## The biaxial strain in the (001) plane that gives ZrN (rock salt) a chosen volume per atom

The aim is to find the biaxial strain in the (001) plane at which the volume per atom of ZrN (rock salt) reaches 11.428 Å³, within 0.030 Å³. Calculations with LDA in SIESTA answer this. Only the settings -1, 0, +1 and +2 % were available for the runs.

We begin at 0 %. The result is 11.634 Å³.

The result so far is too high. It is known that stretching a crystal usually gives it more volume. The next run therefore uses −1 %. It gives 11.445 Å³. This is close enough to the target value of 11.428 Å³. The search therefore ends.